### Crystals that contain aluminium: finding a match for a target density

Out of 13 crystals that contain aluminium, which one has a density of 17.05 g/cm³, within 0.60 g/cm³? We calculate density one candidate at a time with MACE-MPA-0 in MACE.

What we do know up front is the mean atomic mass of every candidate:

| candidate | structure | mean atomic mass (u) |
|---|---|---|
| La2AlAgAu4 | R-3m | 150.07 |
| Nb3AlN4 | Pm-3m | 45.22 |
| Al2GaInP3N | Pm | 43.18 |
| AlPtW6 | Pm-3 | 165.64 |
| YSc4AlN6 | P4mm | 31.65 |
| AlGa2 | fluorite | 55.48 |
| ScAlN2 | Pna2_1 | 24.99 |
| AlGaIn2O4 | P312 | 48.79 |
| Ti2Al3Rh | Pmm2 | 46.60 |
| RbKAl2Ge2O8 | P3 | 32.27 |
| Al2PN | Ima2 | 24.74 |
| ZrAl4C4 | P-3m1 | 27.47 |
| AlInPt6 | P4/mmm | 164.04 |

In crystals that contain aluminium, the trend from earlier results is that the density is mostly higher where the mean atomic mass is higher. We'll let that guide the choice.

We begin with ZrAl4C4 and get a density of 3.81 g/cm³.

Too low. Next is AlInPt6, whose mean atomic mass is higher at 164.04 u, and it gives 17.14 g/cm³.

So this is the crystal we were looking for.